### Identifying crystals that contain aluminium with a target refractive index

Using the unnamed code at the r2SCAN level, we calculate the refractive index of 12 crystals that contain aluminium one at a time until a value of 2.89, within 0.04, is found. The candidates are listed below together with their band gap, as obtained in earlier calculations.

```
candidate     structure  band gap (eV)
AlGaIn2P4            Cm          1.655
ScAlB2N4             Pm          2.625
Al3As2P            Imm2          1.789
Al4GaInAs2P4         C2          1.763
Al4SeC2S            I-4          1.874
AlN             WC type          0.759
Al2Ga2SiO8         C2/m          4.438
Al5InAs6           P31m          1.917
Sc3AlGaN5            Cm          1.065
Be2AlCuS4         I-42m          2.650
Ca2AlAgS4         I-42m          2.442
Al4CN2O           I-42m          2.478
```

The choice of candidates is guided by the observation, from earlier results for crystals that contain aluminium, that a larger band gap tends to coincide with a lower refractive index.

The initial calculation, for Al2Ga2SiO8, returns a refractive index of 1.78. With the value too low, a smaller band gap is sought, and Al3As2P (1.789 eV) is selected. It returns 2.81. A straight line through the last two results places the target at a band gap of about 1.583 eV. Of the remaining candidates, AlGaIn2P4 (1.655 eV) comes closest and gives 2.99. The result is above the target, so Al4GaInAs2P4, with a larger band gap of 1.763 eV, is calculated next and gives 2.90. This crystal thus satisfies the target, and the search ends after four runs in total.